**Which of the crystals of space group I-4m2 that contain bismuth has the wanted elastic constant C13**

Our target is an elastic constant C13 of 48.06 GPa, with a tolerance of 3.00 GPa, somewhere among 9 crystals of space group I-4m2 that contain bismuth. We calculate the candidates one by one with PET-OMat-S in UPET.

For each candidate, the volume per atom is already available from earlier calculations. The values are as follows.

```
candidate,volume per atom (Å³)
Al3BiSb2,31.279
Si2BiSbO8,12.214
Ga2InBi3,35.986
TaSi2BiO8,11.820
Ga2InBi2P,30.945
VSi2BiO8,11.373
CaFeCoBi2,23.000
GaIn2Bi3,38.161
Mg2BiSbN4,12.736
```

Earlier results for crystals of space group I-4m2 that contain bismuth show that those with a larger volume per atom mostly have a lower elastic constant C13. This guides which candidate to try next.

The first candidate is Al3BiSb2, and its elastic constant C13 comes out as 32.72 GPa. That is too low, so the next candidate has a smaller volume per atom: Ga2InBi2P, with 30.945 Å³. It gives 32.74 GPa. The target lies above this result, so the search continues with Mg2BiSbN4, which has a smaller volume per atom of 12.736 Å³. It yields 89.84 GPa. A straight line through the last two results puts the target at a volume per atom of about 26.060 Å³. Of the candidates left, CaFeCoBi2 comes nearest (23.000 Å³), and it gives 46.81 GPa. Since this matches 48.06 GPa within the tolerance, the search ends with this crystal.